Selecting from crystals of space group Imma by volume per atom

The workflow calculates the volume per atom of 9 crystals of space group Imma, one at a time. It stops when a result lies within 0.20 Å³ of 18.48 Å³. The calculations use PBE+U in VASP 6.6.1. Each candidate's mean atomic mass is available before the search starts. The values are as follows.

| candidate | mean atomic mass (u) |
|---|---|
| Li2MnCdF7 | 28.56 |
| CsCoPtF5 | 60.24 |
| MnCoAg2F7 | 42.05 |
| CsFeHgF6 | 55.93 |
| CsMnCdF6 | 46.03 |
| Na2MgCoF7 | 23.84 |
| La2MnSbO7 | 51.50 |
| KMnAlF6 | 26.11 |
| RbLiMnF6 | 29.04 |

In earlier results for crystals of space group Imma, the mean atomic mass and the volume per atom mostly rise together. Candidates with a higher mean atomic mass are therefore expected to have a larger volume per atom. This guides the choice.

RbLiMnF6 is calculated first. It gives 15.23 Å³. The result lies below the target. The search moves to a higher mean atomic mass. The next candidate is CsMnCdF6, with 46.03 u. It yields 18.33 Å³. CsMnCdF6 gives 18.33 Å³. This meets the target of 18.48 Å³. The search took two runs.